## Finding a crystal with a chosen ionisation energy among sheets that contain bismuth

One at a time, candidates from 8 sheets that contain bismuth are calculated with MS2 in GPAW, until one shows an ionisation energy of 6.79 eV within 0.08 eV. The calculations start from structures that had already been relaxed with PBE.

For each candidate, the band gap is already known from earlier calculations:

| candidate | band gap (eV) |
|---|---|
| GeBiSbS4 | 1.1 |
| BiSb5Te9 | 0.7 |
| NiBiSbTe4 | 0.4 |
| GeBiSbSe4 | 0.9 |
| LuBiI6 | 3.2 |
| MnBiSbTe4 | 0.6 |
| YBiI6 | 3.2 |
| Bi2Se3 | 1.0 |

The choice is guided by a trend seen in earlier results for sheets that contain bismuth: those with a larger band gap mostly show a higher ionisation energy. First, MnBiSbTe4 is calculated. Its ionisation energy is 4.69 eV. To bring the value up, a crystal with a larger band gap is chosen: LuBiI6, at 3.2 eV. It gives 6.75 eV. That matches the target of 6.79 eV, and the search stops with this crystal.